Using PBE in GPAW 26.7.0, we search for the strain along the line at right angles to a shortest lattice vector under uniaxial stress at which the band gap of GaS (single layer) equals 2.26 eV within 0.01 eV. The available settings are limited to -0.8, 0, +0.8 and +1.6 %.

The first result, at -0.8 %, is 2.41 eV. Since the first run, at an extreme setting, came out too high, settings on only one side are left. Next: +0.8 %, giving 2.27 eV. That lies within tolerance of the target of 2.26 eV. The search ends after two runs.